The question is which biaxial strain in the (11-20) plane gives TaNbC (P-3m1) a density of 11.386 g/cm³, allowing a deviation of 0.020 g/cm³. I answer it with VASP, at the optB86b-vdW level. The available settings are limited to -1.5, -0.75, 0, +0.75 and +1.5 %. No other settings can be run.

The run at +0.75 % comes first and gives 11.260 g/cm³. So far the result is too low. It is known that stretching a crystal usually lowers its density. This points me to -0.75 %, and that run gives 11.481 g/cm³.

On a straight line through the last two runs the target lies at about -0.11 %, so I go to 0 %, the nearest setting on offer. It gives 11.375 g/cm³. This run settles the question. The setting 0 % gives 11.375 g/cm³.